The goal is a mean nearest-neighbour distance of 2.4591 Å for MoSeS (P-6m2), give or take 0.0008 Å. The question is what biaxial strain in the (0001) plane gets there. We use PBE+D3(BJ) calculations in VASP to find out. Runs were possible at a fixed set of settings only. These were -0.75, 0, +0.75 and +1.5 %.

The first run is at 0 %. It gives 2.4643 Å.

The search tries −0.75 % next and gets 2.4595 Å. The reason for this choice is simple. The value was too high, and stretching a crystal usually moves its atoms apart.

The value is within the tolerance. No further runs are needed.